**Screening crystals of space group Cm by density**

Goal: a density of 4.815 g/cm³, to within 0.100 g/cm³. The candidates are 11 crystals of space group Cm. PBE calculations in VASP are run for one at a time.

Known beforehand is the mean atomic mass of each candidate:

```json
[
  {"candidate": "AlGaSbP", "mean atomic mass (u)": 62.4},
  {"candidate": "Ga4As3P", "mean atomic mass (u)": 66.8},
  {"candidate": "Pt2Pb3SeS4", "mean atomic mass (u)": 121.9},
  {"candidate": "ScAlGaInS6", "mean atomic mass (u)": 44.9},
  {"candidate": "Zn5CoO6", "mean atomic mass (u)": 40.2},
  {"candidate": "AlIn4AuAs5P", "mean atomic mass (u)": 90.7},
  {"candidate": "Tl3Se2SN", "mean atomic mass (u)": 116.7},
  {"candidate": "AlGa4Sb2As2P", "mean atomic mass (u)": 73.0},
  {"candidate": "Al2In3AsP4", "mean atomic mass (u)": 59.7},
  {"candidate": "YAl3P3N", "mean atomic mass (u)": 34.6},
  {"candidate": "Al4GaSb5", "mean atomic mass (u)": 78.6}
]
```

Among crystals of space group Cm, a higher mean atomic mass mostly goes with a higher density. Earlier results show this. We use it to pick the next candidate.

Candidate one is Al2In3AsP4. Its calculated density is 4.034 g/cm³. The value is below the target. Next is AlGa4Sb2As2P, with a higher mean atomic mass of 73.0 u. It gives 4.772 g/cm³. The result matches 4.815 g/cm³ within the tolerance. The search among the crystals stops here.